### Finding the biaxial strain in the (001) plane at which Cs3ZnBr5 (I4/mcm) has the required volume per atom

The aim is to find the biaxial strain in the (001) plane at which the volume per atom of Cs3ZnBr5 (I4/mcm) comes to 38.4 Å³, within 0.1 Å³, using r2SCAN calculations in VASP. Calculations can be carried out only at the following settings: -4.5, -3, -1.5 and 0 %.

At 0 %, the first run gives 39.6 Å³. Physically, stretching a crystal usually gives it more volume. The value so far being too high, the next run uses -1.5 % and produces 39.0 Å³. Next, a linear estimate through the last two runs gives about -3.0 %, so the run is made at -3 %, the nearest available. It gives 38.4 Å³. Here the result falls within the tolerance, which concludes the search.